Suppose we need the shortest interatomic distance of LiCl (rock salt) to be 2.56 Å, to within 0.01 Å. At which isotropic strain does that happen? Calculations with PBE in the unnamed plane-wave code can tell us. Before you choose, check which settings are available. The calculations exist only for -3, -2, -1.5, -0.5, 0, +1, +1.5, +2, +2.5 and +3 %.

Starting at 0 %, the result is 2.58 Å.

So far the value is too high. Since stretching the lattice lengthens the bonds, the next setting should lie on the side this points to, so we try -1.5 %. It gives 2.54 Å.

Next, we draw a straight line through the last two points. It meets the target near -0.75 %, so we run at -0.5 %, the closest setting, and get 2.56 Å.

This result is close enough to the target of 2.56 Å, and the search stops here after three runs.

All of the runs discussed so far are collected in the following table, from first to last.

```json
[
  {"strain (%)": 0, "shortest distance (Å)": 2.58},
  {"strain (%)": -1.5, "shortest distance (Å)": 2.54},
  {"strain (%)": -0.5, "shortest distance (Å)": 2.56}
]
```